Goal: a density of 4.45 g/cm³ for LaMg (CsCl type), within 0.01 g/cm³, by choosing the biaxial strain in the (110) plane. Method: PBEsol, run in CP2K. Runs are available only at -1, -0.5, 0, +0.5 and +1 %.

The search starts at −0.5 %, which gives 4.41 g/cm³.

At this point the value is too low. A known fact helps here: stretching a crystal usually lowers its density. It points the search toward −1 %. The value for −1 % is 4.45 g/cm³.

This falls within the tolerance. No further runs are needed.